We want the pressure at which TaP (I4_1md) has a longitudinal speed of sound of 5.588 km/s, with a tolerance of 0.010 km/s. Each run is a PET-OMAD-S calculation in UPET. Only the following settings can be used in a run: 0, 2, 4 and 8 GPa.

The first setting tried is 0 GPa, which gives 5.519 km/s.

The result of the first run, made at the edge of the range of settings, was below the target. This leaves settings on one side only. Of these, 2 GPa is run next, with the result 5.583 km/s. This result is within the tolerance, and the search ends after two runs.